At which strain along [1-100] under uniaxial stress does VSnS4 (P-3m1) attain a mean nearest-neighbour distance of 2.4255 Å within 0.0009 Å? I address this question with LDA in CP2K. Calculations were feasible at -2, -1, 0, +1 and +2 % and at no other setting.

The initial run at +2 % gives a value of 2.4435 Å. At this point my result was too high. It is known that stretching a crystal usually moves its atoms apart, so the next setting I chose was +1 %, and it yielded 2.4433 Å. Since the previous step went the right way but not far enough, the next run is at 0 %. The result is 2.4431 Å. I continue in the same direction to −1 %, as the previous step was too short. It gives 2.4339 Å. Following a straight line through the last two runs, the target should lie near −1.9 %. The nearest available setting, −2 %, gives 2.4252 Å. This is close enough to 2.4255 Å to meet the tolerance, and I stopped there.